The target is an electron affinity of 4.284 eV, with a tolerance of 0.200 eV, and the candidates are 11 single layers. Their electron affinity is calculated one by one with HSE06 in VASP. The crystal structures were not relaxed with the method used for the properties but, in a preceding step, with PBEsol. The band gap of each candidate, known from earlier calculations, is listed in the table below.

| candidate | band gap (eV) |
|---|---|
| ScSb2Se4Br | 1.6 |
| RbF | 6.2 |
| MnBiSbTe4 | 1.1 |
| Zr2Sn2SeS7 | 1.0 |
| KF | 6.6 |
| P2O3 | 5.4 |
| CsF | 5.7 |
| MgTiO3 | 5.1 |
| LiSbBr4 | 2.8 |
| CdNi2Cl6 | 4.3 |
| Sc2SeS2 | 2.2 |

For single layers, it is known from earlier results that the band gap and the electron affinity mostly move in opposite directions: those with a larger band gap tend to have a smaller electron affinity. This served as a guide in choosing.

1. Starting with CdNi2Cl6, the calculated electron affinity is 3.893 eV.
2. As this is below the target, the next candidate is LiSbBr4, whose band gap of 2.8 eV is smaller. Its calculation yields 4.330 eV.

With this result the search is complete: this crystal is the one that was looked for, and it took two runs to find it.